Using VASP with PBE, we look for the biaxial strain in the (10-10) plane at which the density of GaInCu2O4 (P-3m1) comes to 6.12 g/cm³, to within 0.01 g/cm³. Runs are possible only at -2, -1, 0, +1 and +2 %.

Starting at 0 % yields 6.06 g/cm³. It is known that stretching a crystal usually lowers its density. With the current value too low, that points to -1 %, and the run there gives 6.12 g/cm³. This falls within the tolerance, so the search for 6.12 g/cm³ ends with two runs.